We want to find the biaxial strain in the (100) plane at which HfWO5 (Pm) has a strain normal to the plane of 0.495 %, allowing 0.070 % either way. Each run is a calculation with SevenNet-0 in SevenNet 0.13.0. Runs are available at -1.5, -0.75, +0.75 and +1.5 % and at no other settings.

The first run, at -0.75 %, gives 0.249 %.

The value so far is too low. We know that a crystal that is stretched in a plane usually gets thinner across it, so the next setting to try is -1.5 %. It gives 0.514 %.

This is within the tolerance of the target, so the search ends here after two runs.

Exactly 0.495 % would come at roughly -1.446 %, as interpolation between the runs shows.